The task here is to find the biaxial strain in the (100) plane that brings the band gap of SiGe3O8 (Cmmm) to 2.853 eV, with a tolerance of 0.020 eV. The answer comes from calculations with r2SCAN using VASP. Calculations are available only at the following settings: 0, +0.5, +1 and +1.5 %.

We start at 0 % and obtain 3.107 eV. Since the first run already sat at one end of the range of settings and its value was too high, the remaining candidates all lie on one side of it. Of these, +1 % comes next, and it gives 2.841 eV. The result lies within the tolerance, so no further runs are needed. An interpolation between the runs places a value of exactly 2.853 eV at roughly +0.955 %.